Using PBEsol in the unnamed plane-wave code, we look for the strain along [1-100] under uniaxial stress at which the volume per atom of Si3Ge5 (P3m1) equals 21.780 Å³ to within 0.020 Å³. Keep in mind that calculations are available only at 0, +1.2, +2.4 and +3.6 %, so the answer has to be one of these settings.

A first run at +2.4 % gives 21.939 Å³.

So far the result is too high. Recall that stretching a crystal usually gives it more volume. Following that, we try +1.2 % next and obtain 21.780 Å³.

This meets the target of 21.780 Å³ within the tolerance, so no further runs are needed.